Among 14 crystals of space group Cmmm, I searched for one with a Fermi velocity of 7.59 ×10⁵ m/s, within 0.20 ×10⁵ m/s. The calculations used revTPSS in VASP 6.6.1, one candidate per run. The geometries come from an earlier relaxation with PBEsol. That is not the method behind the values here. Below is the mean atomic mass of each candidate, known before the search.

```json
[
  {"candidate": "FeCo3", "mean atomic mass (u)": 58.2},
  {"candidate": "NiAg", "mean atomic mass (u)": 83.3},
  {"candidate": "AgMo", "mean atomic mass (u)": 101.9},
  {"candidate": "CoAg", "mean atomic mass (u)": 83.4},
  {"candidate": "Co2NiCu", "mean atomic mass (u)": 60.0},
  {"candidate": "Co2NiRu", "mean atomic mass (u)": 69.4},
  {"candidate": "InCo2Ni", "mean atomic mass (u)": 72.8},
  {"candidate": "NbW3", "mean atomic mass (u)": 161.1},
  {"candidate": "TiW3", "mean atomic mass (u)": 149.8},
  {"candidate": "FeNi3", "mean atomic mass (u)": 58.0},
  {"candidate": "Co2NiPt", "mean atomic mass (u)": 92.9},
  {"candidate": "NbWMo2", "mean atomic mass (u)": 117.2},
  {"candidate": "V2GeO", "mean atomic mass (u)": 47.6},
  {"candidate": "Ni3Pd", "mean atomic mass (u)": 70.6}
]
```

I went by a trend seen in earlier results for crystals of space group Cmmm. Those with a higher mean atomic mass mostly have a higher Fermi velocity.

The first candidate is Co2NiRu. Its Fermi velocity comes out as 2.92 ×10⁵ m/s.

The result is below the target. I moved to a crystal with a higher mean atomic mass, NbW3 with 161.1 u. It comes out at 7.54 ×10⁵ m/s.

This is the one. The search among the crystals stops here.